We search 10 crystals of space group I-42d for a band gap of 5.65 eV, within 0.08 eV, running LDA in VASP on a single candidate at each step. The crystal structures come from a prior relaxation with r2SCAN.

The table below lists the known mean atomic mass for every candidate.

```
candidate  mean atomic mass (u)
CaSiP2                       33
SiO2                         20
AgPN2                        42
CdSiP2                       51
AgAsN2                       53
InAgSe2                      95
InCuTe2                     108
TlCuTe2                     131
ZnSiP2                       39
LiInS2                       46
```

Among crystals of space group I-42d, a higher mean atomic mass mostly goes with a smaller band gap, according to earlier results. The search uses this to choose among the candidates.

First, we calculate AgAsN2 and obtain 0.47 eV. This is too low, so the next candidate has a lower mean atomic mass: SiO2, at 20 u. It gives 5.71 eV. The search therefore ends with this crystal as the one sought.